# The biaxial strain in its plane at which VS2 (single layer) reaches a target mean nearest-neighbour distance

For VS2 (single layer), we search for the biaxial strain in its plane that gives a mean nearest-neighbour distance of 2.390 Å, within 0.002 Å, using r2SCAN as implemented in the unnamed code. We compute this quantity only at 0, +1, +2 and +3 %.

At 0 %, the calculation yields 2.360 Å. With the current value too low, we turn to +1 %, because stretching a crystal usually moves its atoms apart. This run yields 2.370 Å. A linear estimate from the last two runs puts the target near +3.0 %, so we run at +3 %, the closest available setting, and obtain 2.391 Å. This run satisfies the tolerance and completes the search.